To find which of 14 crystals of space group C2/m reaches a density of 10.9 g/cm³ within 0.3 g/cm³, calculations with PBE in VASP 6.6.1 are made candidate by candidate. Already known for each candidate is the mean atomic mass, given in the following table.

| candidate | mean atomic mass (u) |
|---|---|
| Tm2N | 117.29 |
| Ga2SeS3 | 52.43 |
| B5P | 14.17 |
| Ti4C3 | 32.50 |
| In2Si2O7 | 36.16 |
| Cd3O4 | 57.32 |
| Si2B3 | 17.72 |
| Al3H2 | 16.59 |
| Ca2Mg3C2 | 25.30 |
| TaBiO | 135.31 |
| TiTe2 | 101.02 |
| Be2CdS2 | 38.91 |
| MgO | 20.15 |
| Si4Se3 | 49.89 |

Among crystals of space group C2/m, a higher mean atomic mass has mostly gone with a higher density in earlier results, and this guides the search.

First comes B5P, with a density of 2.7 g/cm³. Since the result is too low, the next candidate has a higher mean atomic mass. This is TaBiO, at 135.31 u, and it gives 10.8 g/cm³. The crystal thus meets the target within the tolerance, and the search ended.